## Mean nearest-neighbour distance of ScAl2GaN4 (P-42m) as a function of biaxial strain in the (001) plane

At which biaxial strain in the (001) plane does the mean nearest-neighbour distance of ScAl2GaN4 (P-42m) reach 1.970 Å, within 0.001 Å? Calculations with MACE-MPA-0 in MACE 0.3.16 answer this question. Runs are restricted to 0, +1.2, +2.4 and +3.6 %, and no intermediate settings can be computed.

A first run at 0 % results in 1.950 Å. It is known that stretching a crystal usually moves its atoms apart. As the current value is too low, the next setting is +1.2 %, and it gives 1.957 Å. The last two runs, joined by a straight line, point to about +3.4 %. Taking the nearest setting, +3.6 %, gives 1.970 Å. With this, the search is complete after three runs.